Among 10 crystals that contain phosphorus, we looked for a crystal whose volume per atom came to 21.896 Å³, to within 0.500 Å³, running PET-OMat-S in UPET 0.3.1 for one candidate at a time. The mean atomic mass of every candidate was already known and was listed as follows.

| candidate | mean atomic mass (u) |
|---|---|
| In5P3N2 (R3m) | 69.5 |
| Ba3Hg3As2P (P-6) | 132.7 |
| Al3B3P2N4 (Cm) | 19.3 |
| Nb4Ni3P8 (P-4m2) | 53.0 |
| Li2InPTe (P4/mmm) | 57.5 |
| Zr4Si5P3 (Pm) | 49.9 |
| Nb4AsP3 (Cm) | 67.4 |
| Al4As2PN (Cm) | 37.8 |
| Ga2InAsP2 (Cc) | 65.2 |
| Ga3Sb2P (P3m1) | 80.6 |

Earlier work on crystals that contain phosphorus had shown that a higher mean atomic mass mostly meant a larger volume per atom, so we chose accordingly.

The search began with Al4As2PN, at 18.912 Å³. It was too low, so we went for a crystal with a higher mean atomic mass. That was Nb4Ni3P8, at 53.0 u, and it came out at 14.122 Å³. The result for Nb4Ni3P8 moved away from the target, against the rule of thumb, so mean atomic mass was not all that mattered. We went on with the search. To bring the value up, the next pick had a higher mean atomic mass. It was Ga3Sb2P, whose mean atomic mass was 80.6 u, and the result was 26.899 Å³. The linear estimate from the last two results gave a mean atomic mass of about 69.8 u for the target. Nearest among the rest was In5P3N2, at 69.5 u, with a result of 22.102 Å³. This was the crystal we wanted, so we stopped there.